## Selecting from crystals that contain aluminium by minimum direct gap

Among 14 crystals that contain aluminium, one with a minimum direct gap of 4.12 eV, within 0.20 eV, is sought. Candidates are calculated one at a time with PBE0@PBE in GPAW 26.7.0. Before these calculations, the structures were relaxed with PBE. The candidates and their known mean atomic mass are these:

```
candidate           mean atomic mass (u)
Zn2Al3InO8 (Cm)                    32.47
Al4GaSb5 (Cm)                      78.65
GaAl3N4 (Pm)                       25.84
Al3SbAsP (P3m1)                    51.43
Na2AlInSi4O12 (C2)                 24.61
LaAl2BiO6 (I-42m)                  49.78
ZnAl4CdO8 (F-43m)                  29.55
AlGa4As5 (Cm)                      68.05
AlGa2P3 (I-4m2)                    43.23
AlGa5N6 (P31m)                     38.30
Al3InN4 (Cm)                       31.47
LaLuAl2O6 (Imm2)                   46.38
LuAlGaN3 (Imm2)                    52.28
AlB2AsP2 (P3m1)                    30.91
```

Among crystals that contain aluminium, a higher mean atomic mass has mostly come with a smaller minimum direct gap in earlier results, which guides the selection. For Al4GaSb5, the first candidate, the minimum direct gap comes out as 2.10 eV. Since the result is too low, LuAlGaN3 is taken next, with its lower mean atomic mass of 52.28 u. It gives 3.39 eV. A straight line through the last two results puts the target at a mean atomic mass of about 37.36 u. Of the crystals left, AlGa5N6 comes nearest, at 38.30 u, and gives 4.00 eV. This crystal is therefore the one sought, found after three runs.